Selection of a crystal from crystals of three elements by its band gap

Among 13 crystals of three elements, one with a band gap of 2.45 eV is sought. The tolerance is 0.20 eV. Calculations use LAK in VASP 6.6.1 and cover one candidate per run. Input data: the mean nearest-neighbour distance of each candidate, from earlier calculations.

<table>
<tr><th>candidate</th><th>structure</th><th>mean nearest-neighbour distance (Å)</th></tr>
<tr><td>AlAuTe2</td><td>P-3m1</td><td>2.9182</td></tr>
<tr><td>AlBN2</td><td>R3m</td><td>1.6494</td></tr>
<tr><td>InHO2</td><td>Pa-3</td><td>1.4612</td></tr>
<tr><td>AlBN2</td><td>P3m1</td><td>1.6482</td></tr>
<tr><td>V2MoO8</td><td>Cmm2</td><td>1.7383</td></tr>
<tr><td>Ni3Cu3Sn2</td><td>R-3m</td><td>2.6024</td></tr>
<tr><td>NbPb2O4</td><td>I4/mmm</td><td>2.1750</td></tr>
<tr><td>Al2In3P5</td><td>I-4m2</td><td>2.4872</td></tr>
<tr><td>AlAuTe2</td><td>I-42d</td><td>2.7058</td></tr>
<tr><td>Mg4SiPb</td><td>P4/mmm</td><td>2.8261</td></tr>
<tr><td>Li5TaSe5</td><td>C2/m</td><td>2.5926</td></tr>
<tr><td>ZnGe2O3</td><td>C2/m</td><td>2.0043</td></tr>
<tr><td>Al6Ni2Ru</td><td>P-3m1</td><td>2.4619</td></tr>
</table>

Guide for the search: earlier results for crystals of three elements. In these, the band gap is mostly smaller where the mean nearest-neighbour distance is larger.

First, Ni3Cu3Sn2 is tried. Its band gap is 0.00 eV. The result falls short. The search moves to a smaller mean nearest-neighbour distance. The candidate is V2MoO8, at 1.7383 Å. The result is 1.20 eV. The value lies below the target. So the next candidate should have a smaller mean nearest-neighbour distance. InHO2 is chosen, at 1.4612 Å. Its result is 2.46 eV. This crystal is the one sought. The search ends after three runs.